For Si5SnC6 (P3m1), which biaxial strain in the (0001) plane gives a band gap of 0.928 eV, within 0.010 eV? I find out by running PBE calculations in VASP 6.6.1. Keep in mind that the calculations cover just 0, +0.75, +1.5 and +2.25 %. Values in between were not computed.

At 0 %, the first result is 0.780 eV. My first run already used a setting at one end of the range, and its value came out too low. That leaves only settings on one side, so I try +1.5 % next. It gives 0.928 eV. Close enough: the search finishes here, after two runs in total.